The strain along [0001] under uniaxial stress at which the extinction coefficient at 193 nm of WSi2 (P6_222) reaches 3.43, within 0.01, was determined from r2SCAN calculations performed with VASP. Runs can be performed only at the settings -1, 0, +1 and +2 %, and no intermediate values are accessible.

The search was started at 0 %, where 3.55 was found.

The first result is above the target, so a second point at +2 % was calculated to find the direction of change. A value of 3.43 was obtained.

With this value, the target is reproduced within the tolerance, and the search was terminated.